Our task is to find a crystal. It should have a lattice parameter a of 4.96 Å, within 0.04 Å. The candidates are 10 crystals of the ReO3 type, and we calculate them one by one with PBE in VASP.

Before starting, look at the mean atomic mass. The table gives it for all candidates.

| candidate | mean atomic mass (u) |
|---|---|
| Hf3Te | 165.8 |
| GaGe3 | 71.9 |
| Zn3O | 53.0 |
| B3As | 26.8 |
| SnF3 | 43.9 |
| TaC3 | 54.2 |
| Er3H | 125.7 |
| Ga3B | 55.0 |
| TiC3 | 21.0 |
| HfSi3 | 65.7 |

Here is a useful pattern from earlier results. Among crystals of the ReO3 type, the lattice parameter a is mostly larger when the mean atomic mass is higher. This guides the search.

1. Our first choice is Zn3O. For it we obtain 4.21 Å.
2. This falls short of the target. Next we look for a higher mean atomic mass. We take Er3H, whose mean atomic mass is 125.7 u. It yields 4.94 Å.

This is the crystal we were looking for. The search stops here.